The task is to find the biaxial strain in the (0001) plane at which the in-plane stress of Al4Ni3Cu (R-3m) reaches −3.34 GPa, within 0.60 GPa. SevenNet-l3i5 calculations in SevenNet 0.13.0 provide the answer. We can run calculations only at -2, -1, +1 and +2 %.

Starting at +2 %, the result is 5.34 GPa. The current result is too high, and more stretching needs more tensile stress. The search therefore tries +1 % next and obtains 2.77 GPa. The straight line through the two latest runs hits the target at about −1.4 %. We take −1 %, the nearest setting, and obtain −2.95 GPa. The result lies within the tolerance, which ends the search after three runs.